Biaxial strain in the (100) plane required for a target volume per atom in AuPdSn6Bi2 (P2)

The target is a volume per atom of 26.592 Å³ for AuPdSn6Bi2 (P2), within 0.050 Å³, and the setting to be found is the biaxial strain in the (100) plane. All runs use PET-MAD-S 1.6 in UPET. Only the settings -2.4, -1.2, 0, +1.2 and +2.4 % can be used for the calculations.

At 0 %, the first calculation gives 26.093 Å³.

With the result too low, the choice of the next setting follows from the fact that stretching a crystal usually gives it more volume. Running +1.2 % gives 26.366 Å³.

A straight line through the last two runs reaches the target at about +2.2 %. The nearest available setting is +2.4 %, which gives 26.626 Å³.

The value falls within the tolerance of the target, which completes the search in three runs.